For CaCu4As2 (R-3m), the shear strain between [11-20] and [1-100] giving a mean nearest-neighbour distance of 2.507 Å within 0.001 Å is sought through r2SCAN calculations in VASP 6.6.1. Runs are available at 0, +1.2, +2.4 and +3.6 % and at no intermediate values.

We start at 0 % and obtain 2.520 Å. An initial calculation at the limit of the range gave a value above the target. Only settings in one direction are therefore left, and +1.2 % follows with 2.514 Å. A straight line through the last two runs reaches the target near +2.6 %. The nearest available setting, +2.4 %, gives 2.507 Å. Reaching 2.507 Å at +2.4 %, the calculation meets the target.